PET-OMat-S calculations in UPET 0.3.1, done one candidate at a time, are used to find which of 15 crystals that contain nickel has a density within 0.3 g/cm³ of 8.8 g/cm³.

The following table lists the candidates together with their known mean atomic mass.

```
candidate,structure,mean atomic mass (u)
Nb8Ni2SiSb,P422,84.2
Mn3Ga2InNi6,P-3m1,64.3
NiCuAg4Sn2,P-4m2,98.9
Mn2NiPt,Pmmm,90.9
MnNi2Sn,Heusler,72.8
Ni3IrSi3Ge,Pm,65.6
Ti2NiIrSi2,P2_1/m,67.1
Mn2Ni3Pt3,P4mm,108.9
NiWP2,P-3m1,76.1
NiCu4AgBi2,Pm,104.8
AlNiRu2,F-43m,72.0
MnFeNiPt5,Immm,143.1
VNi2Si,Pmm2,49.1
Co2NiRuSi8,P2/m,41.9
CoNiP,P-62m,49.5
```

For crystals that contain nickel, earlier results suggest that the density is mostly higher where the mean atomic mass is higher. We use this as a guide.

The search begins with CoNiP, for which the density is 7.6 g/cm³.

Because the last result is too low, the next choice is Mn3Ga2InNi6, a crystal with a higher mean atomic mass (64.3 u). It gives 8.4 g/cm³.

From a straight line through the two most recent results, the target corresponds to a mean atomic mass of about 71.7 u. The closest remaining crystal is AlNiRu2 (72.0 u), with a result of 9.0 g/cm³.

That is within the tolerance, so the search ends with this crystal.